This memo reports a search for the pressure at which Sr2MgNb2PbO9 (P-3m1) has a volume per atom of 12.839 Å³, to within 0.070 Å³. All runs use PBE in VASP. Runs are available only at 0, 5, 10, 15 and 20 GPa.

Starting at 0 GPa yields 13.240 Å³.

The value so far is too high. Since pressure lowers the volume per atom, the next run moves to 5 GPa, which gives 12.800 Å³.

That is within tolerance of the target, so the search stops here.